The question for LiInO2 (I4_1/amd) is this: at which biaxial strain in the (001) plane does its birefringence come to -0.0124, within 0.0020? Calculations with PBEsol in VASP 6.6.1 will tell us. Here the choice is limited: a run can be performed at 0, +1.2, +2.4 and +3.6 %, and at no other setting.

The first run, at +1.2 %, gives -0.0230. The value is below the target, but from one run alone we cannot tell in which direction to go. A second run at +3.6 % gives -0.0448. Fitting a straight line to the last two points, we expect the target at about 0.0 %, so the next run is at 0 %, the nearest available setting. It yields -0.0112. The result therefore lies close enough to the target of -0.0124, and we stop after three runs.